## The share of Mg replaced by Ge at which Mg3ZnO4 (Cmmm) reaches a target density

We look for the share of Mg replaced by Ge at which the density of Mg3ZnO4 (Cmmm) reaches 5.56 g/cm³ within 0.06 g/cm³, and answer this with MACE-MPA-0 calculations in MACE. Only the settings 0, 33.3, 66.7 and 100 % are open to calculation.

The search begins at 66.7 %, where the result is 5.01 g/cm³. The result falls short of the target, but one run alone does not indicate the direction. A second run at 100 % gives 5.60 g/cm³. With this value inside the tolerance, no further run is needed.